Finding the pressure that gives Co4Si3Ge (R3) the wanted density

Goal: a density of 7.74 g/cm³ for Co4Si3Ge (R3), within 0.02 g/cm³, by tuning the pressure. Calculations: LDA in VASP. For this, I am restricted to runs at 0, 4, 8 and 16 GPa.

At 8 GPa the result is 7.87 g/cm³.

So far the result is too high. I know that pressure raises the density, so the next setting to try was 0 GPa. It gave 7.63 g/cm³.

The last two runs, joined by a straight line, point to about 3.7 GPa. The closest I can take is 4 GPa, which gives 7.75 g/cm³.

That matches 7.74 g/cm³ within tolerance. Done.